**Screening crystals of space group Cm for a given effective hole mass**

Problem: which of 8 crystals of space group Cm has an effective hole mass of 2.5 mₑ within 0.1 mₑ? The effective hole mass is calculated one candidate at a time with RPBE in SIESTA. The geometries were taken from a prior relaxation with PBE. The minimum direct gap of each candidate is known from earlier calculations and is listed below.

| candidate | minimum direct gap (eV) |
|---|---|
| YSc4Al2InN8 | 2.48 |
| YAl2In2N5 | 1.49 |
| Ga2B2PN3 | 1.18 |
| Si7Ge3 | 0.85 |
| MgZn6O7 | 1.25 |
| Al2Ga2InSb5 | 0.35 |
| Na3Li2Ag3Se4 | 0.54 |
| Si3Ge | 0.49 |

Rule from earlier results, limited to crystals of space group Cm: a larger minimum direct gap mostly goes with a larger effective hole mass. This rule guides the choice.

The first run, on Al2Ga2InSb5, yields 0.1 mₑ.

The result falls short of the target. The next candidate has a larger minimum direct gap: YSc4Al2InN8 (2.48 eV), giving 2.5 mₑ.

The tolerance is met, and this crystal is the one looked for. The search took two runs.